The goal is the pressure that brings the band gap of BaTiO3 (Amm2) to 1.89 eV, with a tolerance of 0.01 eV. The runs use LDA in PySCF. Before these calculations, we relax all crystal structures with PBEsol. The available runs cover 0, 2.5, 5 and 10 GPa and no other settings.

Starting at 0 GPa, the calculation gives 1.97 eV. Because the first run already sits at an extreme setting and its value is too high, the search can only move in one direction. The next run takes 2.5 GPa and yields 1.89 eV. That is within the tolerance, which ends the search after two runs.